Finding the biaxial strain in the (0001) plane that gives Ta4CN (P31m) a target in-plane stress

At which biaxial strain in the (0001) plane does the in-plane stress of Ta4CN (P31m) reach -5.288 GPa, within 0.500 GPa? I answer this with PBEsol calculations in Quantum ESPRESSO. I can give results for -1, -0.5, +0.5 and +1 % only, since these are the settings at which runs are possible.

At +1 %, the first result is 5.149 GPa. So far the result is too high, and more stretching needs more tensile stress. I therefore tried +0.5 % next and got 2.634 GPa. A straight line through the last two runs reaches the target at about -1.07 %. The nearest available setting is -1 %, which gives -5.563 GPa. This falls within the tolerance, so I ended the search.